We want to find the biaxial strain in the (0001) plane at which CsK2 (P6_3/mmc) has a volume per atom of 72.3 Å³, within 0.2 Å³. The runs are done with LDA in GPAW. Keep in mind that calculations are available only at -3, -2, -1 and 0 %, so the answer has to be one of these settings.

At 0 %, the first calculation yields 73.8 Å³. So far the result is too high. Recall that stretching a crystal usually gives it more volume. Following that, we try -2 % next and obtain 71.9 Å³.

With the target bracketed by -2 % and 0 %, we choose -1 % between them and get 72.8 Å³. There is no setting that works. The target of 72.3 Å³ falls between the results of the neighbouring settings -2 % and -1 %, and neither result is close enough. We take -2 %, the closer of the two, which gives 71.9 Å³. Connecting the two results with a straight line, the target is reached at about -1.6 %.